Here we go through 13 crystals of space group Pmmm that contain silicon, calculating the shear modulus of one at a time with MACE-MPA-0 in MACE, until one reaches 38 GPa within 4 GPa.

Here are the mean nearest-neighbour distances of the candidates, from calculations done before.

```
candidate    mean nearest-neighbour distance (Å)
ZrTiSi2                                    2.681
NiPd3Si8                                   2.428
NbVSi2                                     2.550
SnSiO4                                     1.893
Hf2SiGeO8                                  1.926
Ti3NbSi2Ge2                                2.611
CoPt3Si8                                   2.396
HfTaSi2                                    2.648
HfSi2GeO8                                  1.852
Si3SnO8                                    1.814
Ta2SiGe                                    2.632
ZrHfSiSnO8                                 1.979
Hf2TiTaSi4                                 2.626
```

For crystals of space group Pmmm that contain silicon, earlier results suggest that as the mean nearest-neighbour distance rises, the shear modulus tends to fall. That helps in choosing which candidate to try.

Our first choice is HfSi2GeO8, with a result of 138 GPa. Too high, so we pick a larger mean nearest-neighbour distance. For ZrTiSi2, with 2.681 Å, we get 40 GPa. The search ends here, since this crystal is the one sought.